## Exercise: a search through crystals of the CsCl type for a chosen volume per atom

Using SCAN in VASP, we look for a crystal with a volume per atom of 13.03 Å³, within 0.10 Å³, among 10 crystals of the CsCl type. The candidates are calculated one by one.

Each candidate comes with a known mean atomic mass, shown in this table.

```
candidate  mean atomic mass (u)
RuSi                         65
AlPt                        111
HfRu                        140
AlPd                         67
GaRu                         85
TiMo                         72
HfOs                        184
ZrRu                         96
TiRu                         74
AgF                          63
```

Earlier results tell us something useful here: among crystals of the CsCl type, the volume per atom is mostly larger when the mean atomic mass is higher. The choice of candidates follows this trend.

First we calculate AlPt and obtain 13.93 Å³.

The result is above the target. We therefore pick a crystal with a lower mean atomic mass, GaRu (85 u), and get 13.27 Å³.

From a linear estimate based on the last two runs, the target should lie at a mean atomic mass near 76 u. The closest candidate left is TiRu, with 74 u. Its result is 14.37 Å³.

With TiRu, the result moved the wrong way. The rule of thumb does not always hold, so other things besides the mean atomic mass matter. The search continues. We need a lower result, which points to a lower mean atomic mass. AgF, with 63 u, gives 13.06 Å³.

We are within the tolerance now, so the search stops here with this crystal after four runs.